**Tuning the uniaxial stress of ScGeSbTe2Se2 (I-4m2) by strain along [001] under uniaxial stress**

To find the strain along [001] under uniaxial stress that brings the uniaxial stress of ScGeSbTe2Se2 (I-4m2) to −2.37 GPa (within 0.30 GPa), a series of r2SCAN calculations was run in VASP. Only the following settings can be checked: -2.4, -1.2, +1.2 and +2.4 %.

First, at +1.2 %: 1.41 GPa. At this stage the value is too high. Given that more stretching needs more tensile stress, −1.2 % is the setting to try. It returns −1.58 GPa. Right direction, but short of the target. Going on to −2.4 % gives −3.32 GPa. Since the results for −2.4 % and −1.2 % enclose the target of −2.37 GPa and both lie outside the tolerance, no available setting works. Of the two, −1.2 % is closer, giving −1.58 GPa. A straight line between them meets the target near −1.7 %.